Using PET-OMat-S in UPET, we look for the pressure that brings the volume per atom of InBN2 (R3m) to 10.633 Å³, allowing a tolerance of 0.020 Å³. It should be kept in mind that the calculations were restricted to 0, 2, 4 and 8 GPa.

A first calculation at 0 GPa gives a value of 10.762 Å³.

The current value is too high, and the physics offers a clear guide here: pressure lowers the volume per atom. Following this, the search turns to 2 GPa, where the value is 10.627 Å³.

That result is close enough to the target, so no further runs are needed. In total the search took two runs.

To reach exactly 10.633 Å³, an interpolation between the runs suggests a setting of about 1.91 GPa.